# Selecting from crystals of space group Pmmm that contain oxygen by volume per atom

Exercise: search 13 crystals of space group Pmmm that contain oxygen for a volume per atom of 10.7 Å³. The tolerance is 0.1 Å³. We calculate one candidate at a time with PET-OMat-S in UPET 0.3.1.

We already have the mean atomic mass for each crystal. It is shown in the table.

| candidate | mean atomic mass (u) |
|---|---|
| Hf3GeO8 | 61.3 |
| Ti2TaIrO8 | 49.7 |
| Cr3SnO8 | 33.6 |
| Ge3SnO8 | 38.7 |
| Ba2YCu3O7 | 51.2 |
| BaSrTiVO6 | 42.0 |
| NbWO5 | 51.0 |
| Hf2TiTaO8 | 59.5 |
| Ba2Hf2SO5 | 74.4 |
| Hf2TiVO8 | 48.6 |
| TaNb3O8 | 49.0 |
| TiNb2VO8 | 34.4 |
| Mg2Zn3CdO6 | 37.8 |

Earlier results give us a guide for crystals of space group Pmmm that contain oxygen. The mean atomic mass and the volume per atom mostly rise together in them. So a higher mean atomic mass points to a larger volume per atom.

We start with NbWO5. The calculation gives 14.3 Å³. That value is too high. A lower mean atomic mass should help, so we try Cr3SnO8 (33.6 u). The result is 10.7 Å³. This is within the tolerance. So this crystal is the one we were looking for.